There are 11 films with (11-20) faces to choose from. We look for one with a surface energy of 2.566 J/m², within 0.090 J/m², calculating one candidate at a time with PBEsol in the unnamed plane-wave code.

The mean nearest-neighbour distance of each candidate has been calculated before. The table that follows reports these results.

| candidate | crystal structure | film | mean nearest-neighbour distance (Å) |
|---|---|---|---|
| Fe2Si(11-20) | P-3m1 | 5.8 Å | 2.35 |
| GaInAs2(11-20) | P3m1 | 10.3 Å | 2.49 |
| NbSiC2(11-20) | R3m | 9.6 Å | 1.91 |
| Zn5Te3S2(11-20) | R3m | 8.2 Å | 2.40 |
| ZnTe(11-20) | P6_422 | 11.4 Å | 2.60 |
| Al4Sb3As(11-20) | R3m | 10.7 Å | 2.57 |
| Y2GaInN4(11-20) | R-3m | 5.0 Å | 2.12 |
| Mg2TeS(11-20) | P3m1 | 10.7 Å | 2.53 |
| Ti2CS(11-20) | P6_3/mmc | 4.7 Å | 2.15 |
| CsCd4P3(11-20) | R-3m | 4.3 Å | 2.62 |
| Hf2AsP(11-20) | P6_3/mmc | 3.7 Å | 2.53 |

Among films with (11-20) faces, a larger mean nearest-neighbour distance has in earlier results mostly gone together with a lower surface energy. The search draws on this tendency.

We begin with Hf2AsP(11-20), which gives 1.483 J/m².

Since the value is too low, the next candidate should have a smaller mean nearest-neighbour distance. For Fe2Si(11-20) (2.35 Å), the result is 2.496 J/m².

With this result the target is met within the tolerance. This crystal is the answer, and the search took two runs.